At which pressure does the lattice parameter c of Sn (I4_1/amd) reach 3.10 Å, give or take 0.01 Å? Calculations with PBEsol in the unnamed plane-wave code can answer that. Results can be obtained for 0, 2, 4, 6 and 8 GPa and nothing in between.

To begin with, a run at 0 GPa gives 3.17 Å. With the current value too high, we can use a simple physical fact. Pressure usually shortens the lattice parameters. Following this, the search moves to 4 GPa and obtains 3.10 Å. This meets the target of 3.10 Å within the tolerance, so no further runs are needed. In all, the search took two runs.